Screening crystals that contain antimony for a target minimum optical phonon frequency

The question is which of 15 crystals that contain antimony has a minimum optical phonon frequency of 36.55 cm⁻¹, within 2.00 cm⁻¹. I calculate the minimum optical phonon frequency with MACE-MPA-0 in MACE 0.3.16, one candidate at a time.

For each candidate, the bulk modulus is known from earlier calculations:

| candidate | structure | bulk modulus (GPa) |
|---|---|---|
| Y2Pt2SbAs | R3m | 104.78 |
| Al2SbAs | Pmn2_1 | 61.97 |
| AlGa2InSb4 | P3m1 | 46.84 |
| Ni3Pd3Sb2 | I-4m2 | 141.22 |
| AlGa5Sb3As3 | P3m1 | 54.30 |
| Al4SbAs2P | Pmm2 | 76.37 |
| BaMnPbSb | Imm2 | 35.58 |
| Mn2CoCuSb2 | P-4m2 | 85.92 |
| MnCu3Sb2 | P4mm | 70.02 |
| Ga2InB2Sb5 | R3m | 54.05 |
| In6SbAs5 | P3m1 | 48.82 |
| PrPd2Sb2 | I4/mmm | 80.26 |
| InBSb2 | R3m | 38.96 |
| Al3Ga2InSb6 | Pm | 48.94 |
| Hf3Sb2S3 | P-62m | 72.78 |

Among crystals that contain antimony, a higher bulk modulus has mostly gone with a higher minimum optical phonon frequency in earlier results, so I chose the next candidate on that basis. For Y2Pt2SbAs, the first candidate, I get 50.58 cm⁻¹. Above the target, so next comes Mn2CoCuSb2, whose bulk modulus is lower at 85.92 GPa. It gives 93.91 cm⁻¹. This is against the rule of thumb: Mn2CoCuSb2 lies further from the target than before. Other factors besides bulk modulus play a part, so I keep searching. Since the result is above the target, I picked a crystal with a lower bulk modulus: BaMnPbSb, at 35.58 GPa. It gives 13.84 cm⁻¹. From the last two runs, a straight line reaches the target at a bulk modulus of about 49.86 GPa. I took Al3Ga2InSb6 (48.94 GPa), the nearest one left, and got 40.18 cm⁻¹. The straight line through the last two results meets the target near a bulk modulus of 47.10 GPa, so I ran AlGa2InSb4, whose bulk modulus of 46.84 GPa is the closest left. It gives 35.34 cm⁻¹. The result meets the target value 36.55 cm⁻¹, so this is the crystal I was looking for.